Tuning the strain normal to the plane of Ta2C (CdI2 type) by biaxial strain in the (0001) plane

The question is at which biaxial strain in the (0001) plane the strain normal to the plane of Ta2C (CdI2 type) reaches -0.606 %, within 0.100 %. We answer it with PBE calculations in SIESTA. The runs can only be carried out at the following settings: -2, -1, +1 and +2 %.

At -2 %, the first calculation gives 1.147 %. Known from physics: a crystal that is stretched in a plane usually gets thinner across it. With the current value too high, the search moves to +1 % and obtains -0.557 %. The target is reached within the tolerance after two runs, and the search is complete.